Goal: among 13 films that contain vanadium, find one with a density of states near the Fermi level of 1.04 states/eV per atom (tolerance 0.03 states/eV per atom). Each candidate is calculated separately in VASP at the PBEsol level.

Listed here: mean nearest-neighbour distance for every candidate, taken from earlier calculations.

| candidate | crystal structure | film | mean nearest-neighbour distance (Å) |
|---|---|---|---|
| Ta2V7(111) | – | 8 Å, Ta at the surface | 2.492 |
| VCo2Si3(111) | – | 12 Å, V at the surface | 2.294 |
| VPt2(001) | Immm | 12.6 Å | 2.667 |
| V2RuMo(110) | Heusler | 4.2 Å | 2.423 |
| V2CO(11-20) | R-3m | 4.4 Å | 1.971 |
| TiV2W(110) | Heusler | 8.7 Å | 2.545 |
| VPtSi(110) | half-Heusler | 8.2 Å | 2.440 |
| VNi3(100) | I4/mmm | 5.2 Å | 2.410 |
| VNiP(110) | half-Heusler | 7.6 Å | 2.273 |
| VW2(001) | Fmmm | 6.5 Å | 2.582 |
| TiVSi(001) | – | 7 Å, V at the surface | 2.509 |
| TaVN2(100) | Imm2 | 7.1 Å | 2.041 |
| VWN2(100) | Imm2 | 4.2 Å | 2.010 |

Choice of candidate uses a trend from earlier results: among films that contain vanadium, those with a larger mean nearest-neighbour distance mostly have a higher density of states near the Fermi level.

1. First candidate: VCo2Si3(111), with a density of states near the Fermi level of 0.42 states/eV per atom.
2. The result is below target. Next comes VPt2(001), whose mean nearest-neighbour distance is larger at 2.667 Å, and it gives 1.12 states/eV per atom.
3. By a straight-line estimate the target lies at a mean nearest-neighbour distance of about 2.624 Å. Next is VW2(001) (2.582 Å), the closest left: 1.05 states/eV per atom.

That matches. Search done after three runs.